I want to find the shear strain between [0001] and [1-100] at which the mean nearest-neighbour distance of Rb2SnF6 (P-3) reaches 2.224 Å, within 0.001 Å, using PET-OMat-S calculations in UPET. For this, I am restricted to runs at 0, +1.8, +3.6 and +5.4 %.

The first run, at 0 %, gives 2.228 Å. My starting point was already at the end of the range, and the result there was too high. That leaves only one direction to go, so the next run was +3.6 %, which gave 2.220 Å. By a straight line through the last two results, the target lies at about +1.8 %. I ran the nearest setting, +1.8 %, and got 2.224 Å. Close enough to 2.224 Å. Search done.